Setting the biaxial strain in the (100) plane to hit a target minimum direct gap for KSbSe2 (P2/c)

To find the biaxial strain in the (100) plane that gives KSbSe2 (P2/c) a minimum direct gap of 1.03 eV (within 0.01 eV), I ran VASP with PBE at several settings. Keep in mind that the settings are limited to -4.5, -3, -1.5 and 0 %.

The starting point was 0 %, which gave 1.25 eV. My first run was at an end of the range. The value came out too high. That leaves settings on one side only, so I moved to −3 %. It gives 1.11 eV.

A linear estimate from the last two runs puts the target near −4.7 %. I used −4.5 %, the closest setting available. The result was 1.02 eV. This lies within the tolerance of the target. The search took three runs.

For reference, this is the full list of runs in the order they were done.

```
strain (%)  minimum direct gap (eV)
0                              1.25
−3                             1.11
−4.5                           1.02
```